# Tuning of the lattice parameter a of TiGeO4 (Cmmm) by pressure

Sought is the pressure at which TiGeO4 (Cmmm) has a lattice parameter a of 6.3547 Å, within 0.0050 Å. Calculations with CHGNet 0.3.0 in the chgnet package are used. Results can be obtained at 0, 2.5, 5 and 7.5 GPa and at no intermediate or additional settings.

The calculation at 0 GPa yields 6.4493 Å. It is known that pressure usually shortens the lattice parameters. With the current value too high, 5 GPa was therefore chosen next, and 6.3870 Å was obtained. A linear estimate from the last two runs puts the target near 7.6 GPa. At 7.5 GPa, the closest setting available, 6.3578 Å is obtained. The target of 6.3547 Å is thus met within the tolerance, and the search is concluded after three runs.